The task here is to find the biaxial strain in the (010) plane at which the density of WMo (Ama2) comes to 13.981 g/cm³, within 0.040 g/cm³. We answer it by calculation with PBE in VASP 6.6.1. Only a discrete set of settings can be examined here, namely 0, +1.2, +2.4 and +3.6 %.

A first calculation at 0 % yields 14.405 g/cm³. The value so far is too high. Since stretching a crystal usually lowers its density, the next setting lies on the side that corrects this, and it is +1.2 %. It gives 14.224 g/cm³. A linear estimate from the last two runs places the target near +2.8 %. We take the nearest available setting, +2.4 %, and obtain 14.044 g/cm³. We moved the right way, though not far enough, and so continue to +3.6 %, which yields 13.866 g/cm³. The search ends without a setting that meets the tolerance. The neighbouring settings +2.4 % and +3.6 % give results on either side of 13.981 g/cm³, and of these +2.4 % comes closest, with 14.044 g/cm³. Interpolating linearly between them places the target at about +2.8 %.